The question is at which biaxial strain in the (110) plane the minimum direct gap of GaN (rock salt) reaches 2.964 eV, within 0.020 eV. I answered it with N12 calculations in VASP. Calculations can only be done at -1.5, -0.75, 0, +0.75 and +1.5 %.

Starting at 0 %, the result is 2.879 eV. That is too low, and one run does not show which way to go, so the second run is at −0.75 %. It gives 2.954 eV. This is close enough to 2.964 eV, and the search ends after two runs.